This page records a search among 14 hydrogen interstitials for a defect formation energy of 1.44 eV (tolerance 0.08 eV). Each candidate was calculated individually with PBE as implemented in CP2K. The following table lists the maximum shift of a host atom of each candidate, taken from earlier calculations.

| candidate | crystal structure | defect | max. shift of a host atom (Å) |
|---|---|---|---|
| SiGeO4 | Pc | H interstitial, cell of 25 atoms | 0.30 |
| WO3 | ReO3 type | H interstitial, cell of 33 atoms | 0.00 |
| PbS | rock salt | H interstitial, cell of 33 atoms | 0.24 |
| NiSbTe4 | P2/m | H interstitial, cell of 25 atoms | 0.61 |
| Si3Ge13 | Cm | H interstitial, cell of 33 atoms | 0.66 |
| LiBr | I4/mmm | H interstitial, +2% biaxial strain in the (001) plane, cell of 33 atoms | 0.15 |
| Li3Pb | Fm-3m | H interstitial, cell of 33 atoms | 0.17 |
| CaGaGeH | P3m1 | H interstitial, cell of 37 atoms | 0.15 |
| LaTaO4 | Cmc2_1 | H interstitial, cell of 25 atoms | 0.65 |
| ReWO6 | P4/mmm | H interstitial, cell of 33 atoms | 0.14 |
| HfB2 | P6/mmm | H interstitial, +1.6% biaxial strain in the (0001) plane, cell of 25 atoms | 0.06 |
| Cs2InAgBr6 | Fm-3m | H interstitial, cell of 31 atoms | 0.67 |
| SiGe4SnN8 | Pm | H interstitial, cell of 29 atoms | 0.81 |
| CrF3 | R-3c | H interstitial, cell of 33 atoms | 0.31 |

Among hydrogen interstitials, a larger maximum shift of a host atom has in earlier results mostly gone together with a lower defect formation energy, and the search makes use of this.

The value obtained for the H interstitial in ReWO6, the starting candidate, is 1.83 eV. To lower the result, a candidate with a larger maximum shift of a host atom is needed. The H interstitial in CrF3, at 0.31 Å, gives 1.18 eV. The last two results define a straight line. It reaches the target at a maximum shift of a host atom of about 0.24 Å. Among those left, the H interstitial in PbS is closest, at 0.24 Å, and gives 1.39 eV. This is the crystal that was looked for, and the search concludes after three runs.